# Tuning the Drude plasma energy of Sb (R-3m) by pressure

The question for Sb (R-3m) is which pressure puts its Drude plasma energy at 2.43 eV, allowing 0.02 eV either way. We find out with r2SCAN calculations in the unnamed code. We took the crystal structures as relaxed beforehand with PBEsol. Calculations were possible only at 0, 0.5, 1 and 2 GPa.

We start at 1 GPa, which gives 2.56 eV. Since the value is too high and one run leaves the direction open, we add a run at 0.5 GPa, giving 2.49 eV. A straight line through the last two runs reaches the target at about 0.07 GPa. The nearest available setting is 0 GPa, which gives 2.43 eV. That is close enough to the target of 2.43 eV, and the search stops after three runs.